The aim is to find the biaxial strain in the (110) plane at which TiH2 (fluorite) has a mean nearest-neighbour distance of 1.9021 Å, within 0.0010 Å. Each run is an r2SCAN calculation in the unnamed plane-wave code. Calculations are limited to -2.25, -1.5, -0.75 and 0 %.

The search begins at −1.5 %, which gives 1.8929 Å.
Stretching a crystal usually moves its atoms apart. With the value too low, −0.75 % is the next setting, and it yields 1.9016 Å.
That meets the target of 1.9021 Å. Search complete.